Selecting from crystals of space group Imma by formation energy

Aim: among 13 crystals of space group Imma, find one with a formation energy of −2.24 eV/atom, within 0.08 eV/atom. Candidates are calculated one by one with r2SCAN in the unnamed plane-wave code.

Candidates and their mean nearest-neighbour distance from prior calculations:

| candidate | mean nearest-neighbour distance (Å) |
|---|---|
| AlCuW | 2.533 |
| Na2AlNiF7 | 1.929 |
| TiWS4 | 2.415 |
| LaIn2 | 3.097 |
| AlCuMo | 2.534 |
| PtSnSe4 | 2.554 |
| ZnCdGeS4 | 2.431 |
| MgZnSiS4 | 2.349 |
| HfSnTe4 | 2.907 |
| HfSnS4 | 2.554 |
| ZnAlInO4 | 1.970 |
| WSnS4 | 2.435 |
| LiWBiO6 | 2.004 |

Earlier results for crystals of space group Imma show that a larger mean nearest-neighbour distance mostly goes with a higher formation energy. This guides the choice of the next candidate.

For MgZnSiS4, calculated first, the result is −0.88 eV/atom. A smaller mean nearest-neighbour distance should lower the result. Candidate Na2AlNiF7 (1.929 Å) gives −3.14 eV/atom. Linear estimate from the last two results: mean nearest-neighbour distance about 2.096 Å. Closest remaining candidate LiWBiO6 (2.004 Å) gives −1.65 eV/atom. From a linear estimate the target lies at a mean nearest-neighbour distance of about 1.974 Å. ZnAlInO4, with 1.970 Å, comes nearest of those left and gives −2.25 eV/atom. This crystal meets the target within tolerance, found after four runs. End of search.